## Target Young's modulus for ZrRe2 (P6_3/mmc) and the share of Zr replaced by Ti that yields it

This entry searches for the share of Zr replaced by Ti at which ZrRe2 (P6_3/mmc) has a Young's modulus of 172.7 GPa, within 1.0 GPa. All runs use PET-OMat-S in UPET. Runs are available only at 25, 50, 75 and 100 %.

Run 1 at 100 % gives 144.7 GPa. Since the first value was too low and came from an end setting, the search can only move one way. It moves to 50 %, which gives 165.3 GPa. A straight line through the last two runs reaches the target at about 32 %. The nearest setting available is 25 %. It gives 172.3 GPa. This is within the tolerance. The search ends.